**Search over the biaxial strain in the (0001) plane for a target mean nearest-neighbour distance in KCrS2 (R-3m)**

At which biaxial strain in the (0001) plane does KCrS2 (R-3m) attain a mean nearest-neighbour distance of 2.557 Å (tolerance 0.002 Å)? This is addressed with PBEsol calculations performed in GPAW 26.7.0. Calculations are available only at the following settings: -3.6, -2.4, -1.2 and 0 %.

The first setting, 0 %, yields 2.580 Å. The current value is too high. Since stretching a crystal usually moves its atoms apart, the next run uses -2.4 % and gives 2.558 Å. This lies within the tolerance, and the search ends.